Finding the isotropic strain at which CrPdO2 (R-3m) reaches a target shortest interatomic distance

Here is how I found the isotropic strain at which CrPdO2 (R-3m) has a shortest interatomic distance of 1.997 Å, to within 0.006 Å. All runs were done with PBE in the unnamed plane-wave code. The settings open to us are -2.7, -2.22, 0, +1.75, +2.24 and +5.67 %, and no other values can be run.

The first setting was 0 %, with a result of 1.980 Å. Since the value was too low and stretching the lattice lengthens the bonds, the sensible next step was +5.67 %. It gave 2.070 Å. A linear estimate from the last two runs gives roughly +1.07 %, and since +1.75 % is the nearest available setting, I ran that and obtained 2.009 Å. The search ended without a match. The target of 1.997 Å lies between the results for the neighbouring settings 0 % and +1.75 %, but neither comes within the tolerance. +1.75 % is the closer one, giving 2.009 Å. Interpolating linearly between the two, the target would be reached at about +1.03 %.

Here are all the runs I just described, in the order I made them:

\begin{tabular}{lr}
\hline
strain (\%) & shortest distance (Å) \\
\hline
0 & 1.980 \\
5.67 & 2.070 \\
1.75 & 2.009 \\
\hline
\end{tabular}